MgZnO2 (R-3m): finding the right biaxial strain in the (0001) plane for a target minimum direct gap

Here's the question. At what biaxial strain in the (0001) plane does the minimum direct gap of MgZnO2 (R-3m) reach 2.78 eV, within 0.01 eV? We answer it with PBE calculations in VASP. Runs are possible at -2, -1, 0, +1 and +2 %. That's the full list.

Start with 0 %. It comes out at 2.72 eV.

We're below the target. Which way to move? One run can't say. So we try -2 %, and get 2.83 eV.

Draw a straight line through the last two runs. It hits the target at about -1.1 %. The nearest setting we can use is -1 %. There we get 2.78 eV.

This one is within the tolerance. So we are finished. It took three runs.

To sum up, here are all the runs in the order we made them.

| strain (%) | minimum direct gap (eV) |
|---|---|
| 0 | 2.72 |
| -2 | 2.83 |
| -1 | 2.78 |